# The pressure at which BaCaZr2O6 (P4/mmm) reaches a target band gap

To find the pressure for which the band gap of BaCaZr2O6 (P4/mmm) is 3.208 eV (within 0.005 eV), I ran a series of PBE calculations in SIESTA. Only 0, 2.5, 5 and 10 GPa can be used as settings.

I started at 0 GPa, which gives 3.148 eV. The value from the first run, taken at an end of the range, was too low. The settings left to try all lie on the same side of it. Of these, 2.5 GPa is next, with a result of 3.179 eV. Drawing a straight line through the two most recent results puts the target at roughly 4.8 GPa. The nearest setting I can use is 5 GPa. It gives 3.206 eV. That is close enough to the target of 3.208 eV, and no further runs were needed.

The table below lists all runs described above, in the order in which I carried them out.

| pressure (GPa) | band gap (eV) |
|---|---|
| 0 | 3.148 |
| 2.5 | 3.179 |
| 5 | 3.206 |